The goal is a density of 4.624 g/cm³ for Al2Cu (P-3m1), within 0.010 g/cm³. The setting varied is the biaxial strain in the (0001) plane. Calculations use LDA in CP2K. Only the settings -2, -1, 0, +1 and +2 % are available for runs.

The starting setting is 0 %. The calculated value there is 4.689 g/cm³. The value so far is too high. Since stretching a crystal usually lowers its density, the next setting is taken from the side this points to. That setting is +1 %. It gives 4.624 g/cm³. This value lies within the tolerance. The search is complete after two runs.